I wanted one of 10 crystals of space group I-4m2 that contain phosphorus with a density of 3.99 g/cm³, within 0.07 g/cm³. The candidates were calculated one by one with PBEsol in VASP.

For each candidate, the mean atomic mass is already available:

\begin{tabular}{lr}
\hline
candidate & mean atomic mass (u) \\
\hline
In3SbP2 & 88.03 \\
AlIn2Bi2P & 117.59 \\
B8Sb4AsP3 & 46.34 \\
In3BiP2 & 102.56 \\
AlIn2Sb2P & 88.52 \\
Ga5AsP2N2 & 51.35 \\
AlGa2AsP2 & 50.55 \\
AlIn2As2P & 72.91 \\
B3AsP2 & 28.22 \\
AlSb2P3 & 60.57 \\
\hline
\end{tabular}

The earlier results for crystals of space group I-4m2 that contain phosphorus point to a trend: a higher mean atomic mass mostly goes along with a higher density. That's what guides the choice here.

First up: In3SbP2, with a density of 5.17 g/cm³. That's too high, so next is a crystal with a lower mean atomic mass: AlGa2AsP2, at 50.55 u. It gives 3.99 g/cm³. This crystal fits 3.99 g/cm³, which means the search is over after two runs.